Calculations with r2SCAN in the unnamed code are used to find the strain along [001] under uniaxial stress that gives BaSrZrHfO6 (Pmmm) a volume per atom of 14.456 Å³, with a tolerance of 0.005 Å³. Runs are available at -0.5, 0, +0.5 and +1 % and at no intermediate or further settings.

At 0 %, the first calculation gives 14.418 Å³. Because stretching a crystal usually gives it more volume, a value that is too low indicates which side to search. The next setting was +0.5 %, and the result was 14.453 Å³. This meets the target within the tolerance. The search stops here, with two runs made in total.